Among 11 crystals of space group R3m, I searched for one with a minimum direct gap of 0.331 eV, to within 0.080 eV, calculating candidates one by one with PBEsol in the unnamed code.

The formation energy of each candidate is known from earlier calculations:

```
candidate	formation energy (eV/atom)
Zn5Te4Se	-0.438
MgBe3SeS3	-0.999
YInCdO4	-2.026
BeCd4Te4Se	-0.358
AlGa4N5	-0.752
Al2Ga3P5	-0.476
Sn3CO8	-0.979
Tl3AsSe3	-0.262
BaMgTi2O6	-2.962
GeSnTeSe	-0.263
Zn5Te3S2	-0.500
```

For crystals of space group R3m, earlier results suggest that the minimum direct gap is mostly smaller when the formation energy is higher. I pick the next candidate with this in mind.

I start with MgBe3SeS3, which gives 2.272 eV.

To bring the value down I go to a higher formation energy: Tl3AsSe3 at −0.262 eV/atom gives 0.290 eV.

I stopped here, since this crystal fits the target of 0.331 eV.